The question is which of 12 crystals of space group R3m has a mean nearest-neighbour distance of 2.5112 Å, within 0.0200 Å. I calculated the mean nearest-neighbour distance for one candidate at a time, with PET-MAD-S 1.6 in UPET.

The candidates and their known mean atomic mass:

| candidate | mean atomic mass (u) |
|---|---|
| MgGaInO4 | 39 |
| HfGe2N4 | 54 |
| Si2GeSn | 62 |
| Ti2Ta2NbC5 | 61 |
| TiTa3C3 | 90 |
| TaNbV3Mn | 80 |
| Al7InP8 | 34 |
| CdHg4S5 | 108 |
| Zr2NiPtSn2 | 112 |
| Tl8Te2SeC4S | 128 |
| HfWMoC2 | 96 |
| Al3Ga4Sb3As4 | 73 |

I went by a trend seen in earlier results for crystals of space group R3m. Those with a higher mean atomic mass mostly have a larger mean nearest-neighbour distance. The first candidate is Si2GeSn. Its mean nearest-neighbour distance comes out as 2.4529 Å. Too low, so I picked Al3Ga4Sb3As4, whose mean atomic mass is higher at 73 u. Its result is 2.5019 Å. So this is the crystal that meets 2.5112 Å.